## The change in volume per atom of bromine-doped crystals and the search for a target value

Goal: a change in volume per atom of −1.269 % ± 0.040 % among 8 bromine-doped crystals. Candidates are calculated one by one (CHGNet 0.3.0+D3(BJ), the chgnet package).

The table lists the distance to the site's neighbours of every candidate, as known from earlier calculations.

```
candidate,crystal structure,defect,mean distance to neighbours (Å)
HfSnSe4,P-3m1,"Br-doped, cell of 24 atoms",2.919
Sn4Se5S3,Cm,"Br-doped, cell of 24 atoms",2.890
Hg6TeSe3S2,P3m1,"Br-doped, cell of 48 atoms",2.881
Al2SeS,P-6m2,"Br-doped, cell of 32 atoms",2.541
BaClF,P4/nmm,"Br-doped, cell of 24 atoms",3.365
ZrHfSe2S2,P3m1,"Br-doped, cell of 24 atoms",2.764
LiI,wurtzite,"Br-doped, cell of 36 atoms",2.488
AlS,P6_3mc,"Br-doped, cell of 48 atoms",2.499
```

Earlier results for bromine-doped crystals show that those with a larger distance to the site's neighbours mostly have a larger change in volume per atom. This guides the choice.

For Br-doped Al2SeS, tried first, the change in volume per atom comes out at 0.273 %. Too high. Next is Br-doped LiI, whose distance to the site's neighbours is smaller (2.488 Å). Result: −1.272 %. So this crystal is the one sought.